# Screening crystals that contain barium for a target formation energy

This entry records a search among 12 crystals that contain barium for one with a formation energy of -1.8724 eV/atom, within 0.1000 eV/atom. Candidates are calculated one after another with PBE, using VASP.

For reference, the table below lists the volume per atom of every candidate from previous calculations.

| candidate | structure | volume per atom (Å³) |
|---|---|---|
| Ba3CdFe2O6 | C2/m | 16.4 |
| BaAgF3 | cubic perovskite | 19.1 |
| BaZrS3 | P6_3/mmc | 26.0 |
| Ba2TiSnO6 | Fm-3m | 13.9 |
| BaCaCd2Si2 | Pmm2 | 27.9 |
| BaSrZr2O6 | Fm-3m | 14.8 |
| BaIn4Sn3 | P4/mmm | 32.5 |
| BaCaHfTiO6 | F-43m | 13.4 |
| BaPr2MnS5 | I4/mcm | 24.1 |
| Ba3Zn2As4 | C2/m | 28.9 |
| BaCaSn2O6 | P4mm | 14.2 |
| BaHgPbSe3 | P-6 | 42.9 |

Among crystals that contain barium, a larger volume per atom has mostly gone with a higher formation energy in earlier results. The search uses this to pick the next candidate.

1. BaCaCd2Si2 is tried first and gives -0.2735 eV/atom.
2. The value is above the target. The next candidate has a smaller volume per atom: BaCaSn2O6, at 14.2 Å³, which gives -2.1273 eV/atom.
3. The last two results, joined by a straight line, reach the target at a volume per atom of approximately 16.1 Å³. The next candidate is therefore Ba3CdFe2O6 (16.4 Å³), giving -1.8255 eV/atom.

That matches the target of -1.8724 eV/atom, and the search stops after three runs.